Calculations with PET-OMat-S in UPET 0.3.1 were used to determine the pressure for which AlBN2 (R3m) reaches a density of 3.305 g/cm³, within 0.006 g/cm³. Calculations are available only at 0, 2.5, 5 and 10 GPa, so the answer is limited to these settings.

The first run, at 5 GPa, gives 3.342 g/cm³. So far the result is too high. Because pressure raises the density, the search continued with 0 GPa and obtained 3.276 g/cm³.

A straight line through the last two runs reaches the target at about 2.2 GPa. The nearest available setting is 2.5 GPa, which gives 3.309 g/cm³. This is within the tolerance, which ends the search after three runs.